At which pressure does the mean nearest-neighbour distance of Mg3CdO4 (Pm-3m) reach 2.163 Å, within 0.001 Å? Calculations with LDA in SIESTA 5.4.2 answer this. The calculations can be done at 0, 1.5, 3, 4.5 and 6 GPa only.

At 0 GPa, the first run yields 2.182 Å. The value so far is too high. It is known that pressure usually brings the atoms closer together. The next run therefore used 3 GPa and gave 2.169 Å. Drawing a straight line through the last two results gives about 4.4 GPa. The run at 4.5 GPa, the nearest setting, yields 2.163 Å. The value falls within the tolerance. The search took three runs in all.